# Finding the strain along [100] under uniaxial stress at which ZrHfO4 (Pmmn) reaches a target volume per atom

To find the strain along [100] under uniaxial stress that brings the volume per atom of ZrHfO4 (Pmmn) to 11.485 Å³ (tolerance 0.005 Å³), we ran a series of SevenNet-l3i5 calculations in SevenNet. Only the settings -1.6, -0.8, 0, +0.8 and +1.6 % are accessible in the present set of runs.

The first run, at +1.6 %, gives 11.566 Å³. At this stage the result was too high. It is known that stretching a crystal usually gives it more volume, so 0 % was chosen next, giving 11.510 Å³. Linear estimation from the last two results places the target near -0.71 %, so we ran -0.8 %, which yields 11.486 Å³. Since this result is within the tolerance, no further runs were needed. In total, the search took three runs.